The minimum direct gap of MgO (rock salt) should come to 6.744 eV, within 0.050 eV. Runs with r2SCAN in the unnamed plane-wave code search for the pressure that gives it. Settings are limited to 0, 5, 10 and 20 GPa.

Starting at 0 GPa gives 5.685 eV. The opening run took the outermost setting and fell short of the target. This leaves a single direction open. Moving to 10 GPa gives 6.252 eV. A straight line through the two latest runs hits the target at about 18.7 GPa. At 20 GPa, the nearest available setting, the result is 6.748 eV. With this result inside the tolerance, the search is complete.

The table lists every run from this page in the order it was made.

| pressure (GPa) | minimum direct gap (eV) |
|---|---|
| 0 | 5.685 |
| 10 | 6.252 |
| 20 | 6.748 |